Which of 11 crystals of space group C2/m has a formation energy of −0.272 eV/atom, within 0.030 eV/atom? We calculate the formation energy one candidate at a time with PBEsol in SIESTA.

Earlier calculations provide the mean nearest-neighbour distance for every candidate, as summarised below.

| candidate | mean nearest-neighbour distance (Å) |
|---|---|
| Li4NiPdAs4 | 2.5246 |
| Ga6SbPSe4 | 2.6449 |
| CoCu2 | 2.4230 |
| In3Ag2 | 2.9136 |
| Co2NiSn2S2 | 2.3054 |
| NbVW2 | 2.6806 |
| Mn3Co3S2O4 | 2.0543 |
| SrZrAl8 | 2.7361 |
| Ag2GePbS4 | 2.6548 |
| HfCdO3 | 2.0631 |
| TaP2 | 2.4483 |

For crystals of space group C2/m, earlier results indicate that the formation energy is mostly higher where the mean nearest-neighbour distance is larger, and the search made use of this.

We begin with Ga6SbPSe4, which gives −0.316 eV/atom. The value falls short of the target, so the next candidate has a larger mean nearest-neighbour distance. This is Ag2GePbS4, with 2.6548 Å, and it gives −0.266 eV/atom. That places it within the tolerance, and the search concludes after two runs.